**Finding the pressure at which Y2CuO4 (I4/mmm) reaches a given mean nearest-neighbour distance**

We wish to determine the pressure for which Y2CuO4 (I4/mmm) has a mean nearest-neighbour distance of 2.0756 Å, allowing a tolerance of 0.0010 Å. Each trial is a calculation with PBEsol, carried out in VASP. Runs may be carried out at 0, 2, 4, 6 and 8 GPa, and at no other settings.

Starting at 0 GPa, we obtain 2.0918 Å. Because pressure usually brings the atoms closer together, a result that is too high tells us on which side of the current setting to look. The next run uses 2 GPa and yields 2.0852 Å. A linear estimate from the last two results places the target near 4.9 GPa. We therefore run at 4 GPa, the nearest setting available, and obtain 2.0789 Å. The change was in the right sense but too small. The next run is therefore made further on, at 6 GPa, and gives 2.0729 Å. The settings 4 GPa and 6 GPa are neighbours, and their results bracket the target of 2.0756 Å. Neither result, however, lies within the tolerance. The closer of the two is 6 GPa, with 2.0729 Å. A straight line between the two results reaches the target at about 5.1 GPa.